Calculations with PBEsol in Quantum ESPRESSO 7.5 were used to find the strain along [0001] under uniaxial stress at which TaVN2 (P3m1) attains a density of 9.787 g/cm³, within 0.009 g/cm³. Runs are restricted to the settings -3, -2, -1 and 0 %.

Initially, a value of 9.667 g/cm³ was obtained at 0 %. The result up to this point was too low. This, together with the fact that stretching a crystal usually lowers its density, led to -2 % being calculated next, and 9.785 g/cm³ was obtained. As this falls within the tolerance, no further settings were examined.